This memo tracks a search through 12 crystals that contain oxygen for a mean nearest-neighbour distance of 1.848 Å, within 0.010 Å. Each candidate is run separately with optB86b-vdW+U in VASP 6.6.1. The table gives the mean atomic mass of each candidate, which is known in advance.

\begin{tabular}{lr}
\hline
candidate & mean atomic mass (u) \\
\hline
GaCuO2 (P6\_3/mmc) & 41.3 \\
ZnSnO2 (P4mm) & 54.0 \\
CdSnO2 (P4mm) & 65.8 \\
CeO2 (fluorite) & 57.4 \\
SiSn6O8 (F-43m) & 57.9 \\
SiPb6O8 (F-43m) & 93.3 \\
BaSn2PbO6 (Pmm2) & 67.8 \\
GaInO2 (P4mm) & 54.1 \\
SiGe6O8 (F-43m) & 39.5 \\
AlCuO2 (P6\_3/mmc) & 30.6 \\
Cu6SiO8 (F-43m) & 35.8 \\
InCuO2 (P6\_3/mmc) & 52.6 \\
\hline
\end{tabular}

The choice is guided by earlier results for crystals that contain oxygen, where a higher mean atomic mass usually came with a larger mean nearest-neighbour distance.

First up is GaInO2, with a mean nearest-neighbour distance of 2.043 Å. The result is above target, so a lower mean atomic mass is called for. Cu6SiO8 has 35.8 u and comes out at 1.818 Å. The straight line through the two most recent results hits the target at about 38.2 u in mean atomic mass. Nearest remaining is SiGe6O8, at 39.5 u, giving 1.850 Å. The search is done, since this crystal is the match. Total: three runs.